# Search over biaxial strain in the (100) plane for a target volume per atom of BaCaMg2Zn2 (Amm2)

The aim is a volume per atom of 26.07 Å³ for BaCaMg2Zn2 (Amm2), within 0.05 Å³, and the biaxial strain in the (100) plane needed for it is determined by calculation (MACE-MPA-0, MACE). The runs are limited to -1, 0, +1 and +2 %, and no other settings can be calculated.

A first run was made at 0 %, giving 26.39 Å³.

Because stretching a crystal usually gives it more volume, a value that is too high indicates on which side the next setting should lie. The run is therefore made with -1 %. It gives 26.07 Å³. As the target is reached within the tolerance, the search is stopped. Two runs were made in all.